### Identifying which of the crystals of three elements meets a set maximum zone-centre phonon frequency without LO shift

Among 13 crystals of three elements, a crystal with a maximum zone-centre phonon frequency without LO shift of 152 cm⁻¹, within 20 cm⁻¹, was sought. Candidates were calculated one after another using PBE in GPAW. For each candidate, volume per atom was available from earlier calculations and is shown here.

\begin{tabular}{lr}
\hline
candidate & volume per atom (Å³) \\
\hline
CdPbSe2 (P-4m2) & 34.936 \\
K2PtBr4 (P4/mmm) & 35.739 \\
Ti2AlGa (Pmmm) & 16.013 \\
MnFeSe2 (P-3m1) & 16.621 \\
LiPSe2 (C2/m) & 21.811 \\
BaCa2F6 (Immm) & 16.100 \\
NbSiC2 (P3m1) & 12.342 \\
CdCuS2 (P-4m2) & 21.613 \\
InAgO2 (P6\_3/mmc) & 15.275 \\
MgCuF3 (P2/m) & 13.377 \\
Fe2CoNi (P4/mmm) & 11.600 \\
Ta2OsMo (Heusler) & 16.422 \\
MgHfO3 (P4mm) & 14.084 \\
\hline
\end{tabular}

Among crystals of three elements, a larger volume per atom had mostly gone with a lower maximum zone-centre phonon frequency without LO shift in earlier results, and the choice was guided by this.

The search began with InAgO2, whose maximum zone-centre phonon frequency without LO shift came out as 608 cm⁻¹. Since the last result exceeded the target, CdPbSe2 was tried next, as its volume per atom of 34.936 Å³ was larger. It gave 149 cm⁻¹. Its result lay close enough to the target of 152 cm⁻¹, so this was the crystal that was looked for.